This section determines, by HSE06+D3 calculations in VASP, the shear strain between [1-100] and [11-20] for which the mean nearest-neighbour distance of MoS2 (P6_3/mmc) is 2.371 Å, within 0.001 Å. No settings other than 0, +1.2, +2.4 and +3.6 % are accessible to calculation.

At +3.6 %, the first run yields 2.366 Å. The value from the first run was too low, and that run already used an extreme setting. So the search can only go one way. +1.2 % comes next and gives 2.376 Å. A straight line through the last two runs reaches the target at about +2.4 %. The nearest available setting, +2.4 %, gives 2.371 Å. This satisfies the tolerance. In total the search comprised three runs.

The following table gives all runs in order of execution.

| strain (%) | mean nearest-neighbour distance (Å) |
|---|---|
| 3.6 | 2.366 |
| 1.2 | 2.376 |
| 2.4 | 2.371 |